We seek the strain along [1-100] under uniaxial stress that brings the volume per atom of As (R-3m) to 20.60 Å³. The tolerance is 0.02 Å³. Calculations use LDA in VASP 6.6.1. Calculations are available only at -2.4, -1.2, 0, +1.2 and +2.4 %.

The search begins at 0 %, with a result of 20.52 Å³. Because stretching a crystal usually gives it more volume, a result that is too low points to +1.2 %. That setting gives 20.61 Å³. This value is close enough to 20.60 Å³. The search is complete after two runs.